For Mg2ZnCdO4 (P4/mmm), the mean nearest-neighbour distance depends on the biaxial strain in the (110) plane. We look for the setting that gives 2.234 Å, within 0.002 Å, using MACE-MPA-0 in MACE 0.3.16. The choice is restricted. Runs are possible at -2, -1, 0, +1 and +2 %, and not at values in between.

Our first run is at 0 %. It yields 2.226 Å.

Here the result is too low. Since stretching a crystal usually moves its atoms apart, we can tell where to look rather than guess. The next run uses +2 %, and it yields 2.233 Å. The result lies within the tolerance, so no further runs are needed.